## Matching a wanted formation energy within a set of crystals of space group I4mm

Among 11 crystals of space group I4mm, we look for one whose formation energy is -1.97 eV/atom, to within 0.10 eV/atom. Each candidate is calculated separately with PBE+D3(BJ), using VASP. The following table gives the volume per atom for each candidate, as obtained in earlier calculations.

| candidate | volume per atom (Å³) |
|---|---|
| InAgSn | 22.554 |
| Ca3AsPO7 | 11.957 |
| Ca3TaAsO7 | 13.669 |
| Ca3NbAsO7 | 13.513 |
| In2AgBi2 | 25.886 |
| Mg3PbO4 | 16.403 |
| Sn3PbO4 | 18.162 |
| ZnCdSn2O4 | 17.017 |
| MgSnO2 | 17.030 |
| InCuSn | 20.368 |
| Ca3TaPO7 | 13.256 |

In earlier results for crystals of space group I4mm, crystals whose volume per atom is larger mostly have a formation energy that is higher. This gives us a reasonable order in which to try the candidates.

We start the search with Ca3TaPO7 and obtain -2.63 eV/atom. Since the value is too low, the next candidate should have a larger volume per atom. We take Mg3PbO4, with 16.403 Å³, which gives -2.00 eV/atom. The result lies within the tolerance, which makes this the crystal sought. No further candidates need to be checked.